This entry documents a search for the pressure at which TaSiSnC (Pmm2) attains a lattice parameter a of 2.961 Å (tolerance 0.006 Å), using PBE in GPAW. The search is restricted to the computed settings, namely 0, 5, 10 and 20 GPa.

The first run, at 0 GPa, gives 2.997 Å. As pressure usually shortens the lattice parameters, and the value obtained so far was too high, the search continued with 5 GPa. The result was 2.962 Å. The search is complete. The setting 5 GPa gives 2.962 Å, within the tolerance.